Finding the biaxial strain in the (0001) plane at which Bi4Te3S3 (R3m) reaches a wanted volume per atom

Using VASP with r2SCAN+D3(BJ), we search for the biaxial strain in the (0001) plane at which the volume per atom of Bi4Te3S3 (R3m) equals 30.58 Å³, allowing 0.08 Å³. Runs can be performed at -3, -1.5, 0, +1.5 and +3 %, but not at any intermediate setting.

A first run at 0 % gives 30.21 Å³. So far the value is too low. We know that stretching a crystal usually gives it more volume, so the search continues with +3 % and obtains 30.97 Å³. The last two runs suggest, on a straight line, a setting of about +1.5 %. We use +1.5 % and get 30.62 Å³. The result falls within the tolerance, and no further runs are needed.